## Search among crystals of four elements for a target formation energy

This search looked for a formation energy of −0.28 eV/atom, within 0.05 eV/atom, among 10 crystals of four elements. The formation energy was computed candidate by candidate with PBEsol in VASP. Each candidate's mean atomic mass was available in advance and is tabulated here.

| candidate | structure | mean atomic mass (u) |
|---|---|---|
| BaGaCuP2 | I-4m2 | 66.5 |
| ZnCd3Te2Se2 | Pm | 102.0 |
| Ti2VCN2 | Immm | 31.1 |
| YAl2SiGe | P-3m1 | 48.7 |
| SrZrRu2O6 | Fm-3m | 47.7 |
| La2ScFeO6 | Pm | 47.5 |
| CoNiPtRu | Pmm2 | 103.4 |
| SrCaLi2H6 | P4/mmm | 14.8 |
| MgZn2Se2S | Cmc2_1 | 57.5 |
| Li2Cu2TeSe | P4mm | 57.9 |

Among crystals of four elements, a higher mean atomic mass had mostly gone with a higher formation energy in earlier results. The search used this as a guide, within crystals of four elements only.

1. The first candidate was SrZrRu2O6, with a calculated formation energy of −1.54 eV/atom.
2. Below target, so the search moved to a higher mean atomic mass: CoNiPtRu (103.4 u) gave 0.04 eV/atom.
3. A straight line through the two latest results set the target near a mean atomic mass of 92.1 u, so ZnCd3Te2Se2, at 102.0 u, was calculated next. It gave −0.47 eV/atom.

The search, aimed at −0.28 eV/atom, stopped with no candidate left to try in the indicated range. The data collected and the rule guiding the search put the mean atomic mass of the wanted crystal between 102.0 u and 103.4 u. The closest value obtained was −0.47 eV/atom, for ZnCd3Te2Se2.